Goal: find the thickness of a film with (111) faces at which the mean nearest-neighbour distance of LaB6 (Pm-3m) equals 1.808 Å to within 0.001 Å. Method: PET-OMat-S calculations in UPET. The available settings are 4.8, 7.2, 9.5 and 11.9 Å. Values between them cannot be run.

The first setting tried is 11.9 Å, which gives 1.837 Å. The result of the first run, made at the edge of the range of settings, was above the target. This leaves settings on one side only. Of these, 7.2 Å is run next, with the result 1.831 Å.

The target is not yet reached, but the direction is correct. The next setting is 4.8 Å, which gives 1.808 Å. This result is within the tolerance, and the search ends after three runs.